Identifying, among fluorine-doped crystals, a crystal of given substitution energy

This search looks for a crystal with a substitution energy of -3.8 eV, within 0.3 eV, among 15 fluorine-doped crystals. Each candidate is calculated separately with PBEsol as implemented in VASP 6.6.1. The change in volume per atom of each candidate is known from earlier calculations and is listed below.

```
candidate,crystal structure,defect,change in volume (%)
MgZn5O6,P3m1,"F-doped, cell of 36 atoms",1.8
BaZrO3,I4/mcm,"F-doped, cell of 30 atoms",0.6
PtIrO4,Cmmm,"F-doped, cell of 24 atoms",1.3
W2C,P-31m,"F-doped, cell of 27 atoms",1.6
Mg4ZnO5,R-3m,"F-doped, cell of 40 atoms",2.0
Hf4BC3,Pm-3m,"F-doped, cell of 32 atoms",0.0
ZrTiPb2O6,I4mm,"F-doped, cell of 30 atoms",0.9
SrHfO3,I4/mcm,"F-doped, cell of 30 atoms",0.8
GaInO3,R32,"F-doped, cell of 40 atoms",1.7
HfTiC2,P4/mmm,"F-doped, cell of 32 atoms",0.9
SiO2,I-42d,"F-doped, cell of 24 atoms",3.7
SrTiO3,P4/mbm,"F-doped, cell of 30 atoms",0.7
MgO,rock salt,"F-doped, cell of 32 atoms",3.5
ZnCdO2,P3m1,"F-doped, cell of 32 atoms",1.2
TiSn3Se4S4,Cm,"F-doped, cell of 24 atoms",-0.4
```

Earlier results show that for fluorine-doped crystals the substitution energy is mostly higher when the change in volume per atom is larger. The choice of candidates follows this trend.

Starting with F-doped SrTiO3, the calculated substitution energy is -0.4 eV.

The result is too high. The next candidate therefore has a smaller change in volume per atom: F-doped Hf4BC3, at 0.0 %, which gives -3.8 eV.

The value is within the tolerance of the target, so this is the crystal that was looked for, and two runs were needed.